Calculations with the unnamed code at the PBE level are applied to 11 films that contain lithium, one at a time, to find a crystal whose density of states near the Fermi level is 0.209 states/eV per atom within 0.030 states/eV per atom. Earlier calculations provide the mean nearest-neighbour distance for every candidate, as summarised below.

| candidate | crystal structure | film | mean nearest-neighbour distance (Å) |
|---|---|---|---|
| Li5Al4(11-20) | P-3m1 | 6.7 Å | 2.706 |
| LiZrTa(10-10) | P6_3/mmc | 4.1 Å | 2.830 |
| Li4GaNi5(110) | P4/m | 13.2 Å | 2.445 |
| LiTiO2(100) | I4_1/amd | 6.1 Å | 1.984 |
| Li2CrO3(010) | Cc | 12.7 Å | 1.858 |
| Li2Ga4PtRh(10-10) | R-3m | 3.8 Å | 2.544 |
| LiZrNbCu(010) | Pmm2 | 19.5 Å | 2.620 |
| LiSiGe(11-20) | R3m | 11.6 Å | 2.484 |
| LiAuPd(001) | – | 12 Å, Li at the surface | 2.656 |
| Li2Mg(100) | Cmcm | 4.9 Å | 3.007 |
| LiLaVO4(100) | P4/nmm | 5.7 Å | 1.977 |

For films that contain lithium, earlier results show that the mean nearest-neighbour distance and the density of states near the Fermi level mostly rise together, with a larger mean nearest-neighbour distance usually coinciding with a higher density of states near the Fermi level, and the search made use of this.

Li2Mg(100) is taken as the first candidate and yields 0.585 states/eV per atom. Too high a result leads next to Li2Ga4PtRh(10-10), whose mean nearest-neighbour distance of 2.544 Å is smaller, and the calculation gives 0.561 states/eV per atom. The value lies above the target, which points to a candidate whose mean nearest-neighbour distance is smaller. For LiTiO2(100), with 1.984 Å, the result is 0.243 states/eV per atom. The linear estimate points to a mean nearest-neighbour distance of about 1.924 Å, and among the crystals still available LiLaVO4(100), at 1.977 Å, lies closest. It gives 0.204 states/eV per atom. This value matches the target of 0.209 states/eV per atom within the tolerance, so this crystal is the one sought.